We look for the number of layers that brings the band gap of CdCl2 (R-3m) to 4.956 eV within 0.020 eV, using HSE06@PBE in GPAW. We take the crystal structures from an earlier relaxation with PBE+D3(BJ). Only 1, 2, 3 and 5 layers are available as settings for the runs.

At 1 layer, the first calculation yields 5.246 eV. The run at the extreme setting returns a value above the target. This leaves settings on one side only, and the next candidate there is 2 layers. It yields 5.030 eV. Still short of the target, we step further to 3 layers, which returns 4.944 eV. The result meets the target 4.956 eV within the tolerance, and we stop here after three runs.